A search over crystals that contain germanium for a given longitudinal speed of sound

The task is to find, among 12 crystals that contain germanium, a crystal with a longitudinal speed of sound of 4.916 km/s, within 0.100 km/s. Candidates are calculated one after another with PBEsol in the unnamed plane-wave code. Each candidate's mean atomic mass is available beforehand and is shown in the table.

| candidate | structure | mean atomic mass (u) |
|---|---|---|
| Si2Ge3Sn | P3m1 | 65.5 |
| Si3Ge | P3m1 | 39.2 |
| TiMnRhGe | F-43m | 69.6 |
| Ti4NiPt3Ge4 | P-43m | 93.8 |
| Ca6SiGeO2 | P4/mmm | 37.3 |
| WGeC2 | P-4m2 | 70.1 |
| MgGeN2 | P3m1 | 31.2 |
| TiRu2Ge | P4/mmm | 80.7 |
| GeTe | rock salt | 100.1 |
| CaGeO3 | cubic perovskite | 32.1 |
| ZrGeN2 | P4/mmm | 48.0 |
| WMoGe | R3m | 117.5 |

The choice is guided by earlier results for crystals that contain germanium, which show that those with a higher mean atomic mass mostly have a lower longitudinal speed of sound.

The first candidate is Si3Ge, and its longitudinal speed of sound comes out as 7.249 km/s.

This is too high, so a crystal with a higher mean atomic mass is chosen next: Ti4NiPt3Ge4, with a mean atomic mass of 93.8 u. It gives 5.247 km/s.

According to a straight line through the last two points, the target lies at a mean atomic mass of about 102.8 u. The remaining candidate closest to this is GeTe (100.1 u), giving 4.284 km/s.

In total, three runs were carried out. Their results, like the rule used to choose candidates, indicate that the wanted crystal should have a mean atomic mass between 93.8 u and 100.1 u. Since no untried candidate lies within these bounds, the search stops at this point. The nearest value obtained was 5.247 km/s, for Ti4NiPt3Ge4.